Using VASP at the PBEsol level, we search for the biaxial strain in the (0001) plane at which the density of Cd2PCl (R3m) equals 4.32 g/cm³ within 0.01 g/cm³. Calculations could be carried out only at 0, +0.8, +1.6 and +2.4 %.

An initial calculation at 0 % yields 4.44 g/cm³.

The value obtained so far is too high. Since stretching a crystal usually lowers its density, the next run used +1.6 %, which gave 4.36 g/cm³.

A linear estimate based on the last two runs places the target near +2.40 %. The closest available setting is +2.4 %, which yields 4.32 g/cm³.

This value lies within the tolerance, and the search therefore ends after three runs.